Identifying a crystal of suitable density among crystals of four elements

The search covers 14 crystals of four elements and seeks a density of 11.11 g/cm³, within 0.30 g/cm³. The density of each candidate is calculated separately with PBE in VASP 6.6.1. The mean atomic mass of each candidate is already known and is listed below.

| candidate | mean atomic mass (u) |
|---|---|
| Tl3Se2SN (Cm) | 117 |
| Ba2TaBiO6 (P4/mmm) | 76 |
| SiGeSn2O8 (Pm) | 39 |
| FeNi4Pd2Pt (P4mm) | 87 |
| Ba3Sr3Pb2O2 (P-4m2) | 112 |
| Ba7CaPb8O24 (Pm-3m) | 76 |
| TaRuPb2O6 (Fm-3m) | 79 |
| LuFeBi2O6 (R3) | 74 |
| CoCu2SiS4 (I-42m) | 43 |
| LaAlInAu3 (P2/m) | 145 |
| Hf2Ta2CN3 (P-6m2) | 97 |
| Ba2Hf2N3F3 (P4mm) | 73 |
| ZrNb2Si2N5 (R3m) | 40 |
| Sc5Ga2InN8 (P1) | 37 |

The choice of candidates is guided by earlier results for crystals of four elements, in which a higher mean atomic mass mostly coincides with a higher density.

For Tl3Se2SN, the first candidate, the calculation gives 7.06 g/cm³. This result is too low, so the next candidate has a higher mean atomic mass: LaAlInAu3, with 145 u. It gives 11.16 g/cm³. This crystal matches the target 11.11 g/cm³, so the search stops here after two runs.